Selection from crystals that contain oxygen by mean nearest-neighbour distance

The search covers 9 crystals that contain oxygen, with the aim of finding a mean nearest-neighbour distance of 2.013 Å (tolerance 0.010 Å). Candidates were calculated one after another with r2SCAN in VASP. The candidates and their known values of mean atomic mass are given in the table below.

```
candidate	structure	mean atomic mass (u)
Hf3WO8	C2/m	70.6
MgZn4CdO6	Cm	41.2
In6O	R-3m	100.7
CrPdO2	C2/m	47.6
Al2PO5	P-1	20.6
CaSn2PbO6	Pmm2	58.1
Li3AuO	Pm-3m	46.8
CaHgSO	P6_3mc	72.2
YGaO3	cubic perovskite	41.3
```

The choice of candidates relied on earlier results for crystals that contain oxygen, in which the mean nearest-neighbour distance is mostly larger where the mean atomic mass is higher.

1. First, Al2PO5 was calculated. The result is 1.653 Å.
2. Too low. Moving to a higher mean atomic mass, the next candidate is CaSn2PbO6 (58.1 u), which yields 2.122 Å.
3. A straight line through the last two results puts the target at a mean atomic mass of about 49.4 u. Of the remaining candidates, CrPdO2 (47.6 u) comes nearest and gives 1.983 Å.

The search was stopped after three runs. According to the results so far and the rule used to select candidates, the sought crystal should have a mean atomic mass in the range 47.6 u to 58.1 u. No untried candidate lies in this range, and the closest value obtained was 1.983 Å, for CrPdO2.